### Finding the share of B replaced by Al that gives BN (single layer) a chosen mean nearest-neighbour distance

Using PBEsol in GPAW, I searched for the share of B replaced by Al at which BN (single layer) has a mean nearest-neighbour distance of 1.610 Å, with a tolerance of 0.020 Å. The calculations were limited to the settings 0, 25, 50, 75 and 100 %. Any answer therefore refers to one of these values rather than to a point in between.

The first run, at 100 %, gives 1.804 Å.

The first run used the setting at one end of the available range, and the value it gave was too high. This meant that only the settings on one side of it were left to try, so the next run used 75 %, which gave 1.621 Å. Since this is within the tolerance, the search stopped at this point, having taken two runs.